Calculations with MACE-MPA-0 in MACE are used to determine the pressure at which YHF (half-Heusler) attains a minimum optical phonon frequency of 250 cm⁻¹, to within 4 cm⁻¹. The search is confined to the settings 0, 4, 8 and 12 GPa, since these are the only ones at which a run can be made.

At 0 GPa, the starting point, the result is 174 cm⁻¹.
The search began at an end of the available settings, where the result proved too low. With every remaining option on the opposite side, the natural next step was 4 GPa, and it produced 195 cm⁻¹.
Taking the last two results as lying on a straight line gives an estimate of about 14.5 GPa for the target. The closest setting available is 12 GPa, where the calculation gives 249 cm⁻¹.
This meets the target 250 cm⁻¹ within the tolerance, which concludes the search after three runs.

The runs described above are collected in the following table in the order in which they were carried out.

| pressure (GPa) | min. optical phonon at Γ (cm⁻¹) |
|---|---|
| 0 | 174 |
| 4 | 195 |
| 12 | 249 |